The task is to find the biaxial strain in the (001) plane that gives ZrO2 (Pca2_1) a density of 6.309 g/cm³ within 0.006 g/cm³. Each run is an LDA calculation in CP2K 2026.2. Runs are restricted to the following settings: -1.5, -1, -0.5 and 0 %.

At -0.5 %, the first calculation gives 6.271 g/cm³. So far the value is too low. The next setting follows from the fact that stretching a crystal usually lowers its density, which points to -1 %. Its result is 6.312 g/cm³. The value is acceptably close to 6.309 g/cm³, so no further runs are needed. The runs, interpolated, place exactly 6.309 g/cm³ at around -0.963 %.